The task was to find which of 13 crystals of space group Fm-3m has a formation energy of -1.9129 eV/atom, within 0.1000 eV/atom. The formation energy was calculated for one candidate at a time with r2SCAN in GPAW.

The mean nearest-neighbour distance of each candidate was already known from earlier calculations and is listed below.

| candidate | mean nearest-neighbour distance (Å) |
|---|---|
| Cs2LiBiCl6 | 2.8371 |
| CaPbF6 | 2.0867 |
| K2NiF6 | 2.0181 |
| RbK2ScCl6 | 2.8179 |
| Rb3Bi | 3.8952 |
| Ba2ScNbO6 | 2.1938 |
| K3BiCl6 | 2.9678 |
| Rb2InCuCl6 | 2.7194 |
| BaSrTi2O6 | 2.1451 |
| K3Bi | 3.7088 |
| Cs3Bi | 4.0602 |
| Ba2ScNbSe6 | 2.7816 |
| K3ScCl6 | 2.7805 |

The candidates were ordered using a trend found in earlier results for crystals of space group Fm-3m: those with a larger mean nearest-neighbour distance mostly had a higher formation energy.

K3ScCl6 was calculated first. Its formation energy came out at -2.3113 eV/atom. With the result too low, the search moved to a larger mean nearest-neighbour distance: K3BiCl6 (2.9678 Å), which gave -1.7551 eV/atom. A straight line through the last two results put the target at a mean nearest-neighbour distance of about 2.9147 Å. Of the remaining candidates, Cs2LiBiCl6 came nearest (2.8371 Å) and gave -1.8643 eV/atom. The requirement was met, and no further crystals were examined.